The aim is to find, among 11 crystals with the half-Heusler structure, one whose minimum optical phonon frequency equals 262 cm⁻¹ within 10 cm⁻¹. Candidates are calculated one at a time with PET-OMat-S+D3(BJ), using UPET.

Earlier calculations provide the mean nearest-neighbour distance of each candidate, listed as follows.

<table>
<tr><th>candidate</th><th>mean nearest-neighbour distance (Å)</th></tr>
<tr><td>ZrPtSi</td><td>2.627</td></tr>
<tr><td>TiNiSn</td><td>2.542</td></tr>
<tr><td>VCoSi</td><td>2.322</td></tr>
<tr><td>LiInC</td><td>2.321</td></tr>
<tr><td>NbRuBi</td><td>2.711</td></tr>
<tr><td>LiTlC</td><td>2.387</td></tr>
<tr><td>TiPtSi</td><td>2.525</td></tr>
<tr><td>LiGaC</td><td>2.130</td></tr>
<tr><td>HfPtSi</td><td>2.615</td></tr>
<tr><td>LiAlC</td><td>2.102</td></tr>
<tr><td>YNiBi</td><td>2.772</td></tr>
</table>

Earlier results for crystals with the half-Heusler structure show that those with a larger mean nearest-neighbour distance mostly have a lower minimum optical phonon frequency. This guides the choice of candidates.

The calculation begins with LiTlC and yields 328 cm⁻¹.

Since the result exceeds the target, the next candidate has a larger mean nearest-neighbour distance. This is TiPtSi (2.525 Å), which gives 266 cm⁻¹.

This crystal meets the target, and no further candidates are examined.